## Matching a target ionisation energy within a set of films with (001) faces

The goal is an ionisation energy of 4.228 eV, within 0.100 eV, among 11 films with (001) faces. The candidates are calculated one by one with LDA in CP2K. The crystal structures used here had been relaxed beforehand with PBEsol. The table below collects the band gap for every candidate, taken from earlier calculations.

| candidate | crystal structure | film | band gap (eV) |
|---|---|---|---|
| Na3AsS4(001) | I-43m | 7.0 Å | 2.0 |
| Sc2InN3(001) | Immm | 19.2 Å | 0.4 |
| NaScSi2O6(001) | C2/c | 5.1 Å | 2.6 |
| SiGeN2O(001) | P2_1 | 4.8 Å | 2.6 |
| Sc2GaN3(001) | I4/mmm | 13.2 Å | 0.2 |
| RbCl(001) | rock salt | 16.3 Å | 4.5 |
| ZrSO(001) | P2_13 | 11.4 Å | 1.8 |
| SiGeO4(001) | P2_1 | 7.0 Å | 2.7 |
| Al2Ga2SiO8(001) | C2/m | 22.3 Å | 1.7 |
| SnTe2(001) | Pa-3 | 7.5 Å | 0.5 |
| Na3PS4(001) | I-43m | 17.3 Å | 2.1 |

For films with (001) faces, earlier results suggest that the band gap and the ionisation energy mostly rise together, so those with a larger band gap tend to have a higher ionisation energy. This guides the choice.

The first candidate is Na3PS4(001), and its ionisation energy comes out as 5.784 eV. Because the result is too high, we choose SnTe2(001) next, whose band gap of 0.5 eV is smaller. Its value is 4.592 eV. That is too high, so a crystal with a smaller band gap is next: Sc2GaN3(001), whose band gap is 0.2 eV. It gives 3.866 eV. A straight line through the last two results puts the target at a band gap of about 0.3 eV. Of the remaining candidates, Sc2InN3(001) comes nearest with 0.4 eV, and it gives 4.093 eV. The search ends here without a match. Going by the results so far and the rule that guided the search, the crystal we are after should have a band gap between 0.4 eV and 0.5 eV, but none of the candidates we have not yet tried falls in that range. The closest result came from Sc2InN3(001), at 4.093 eV.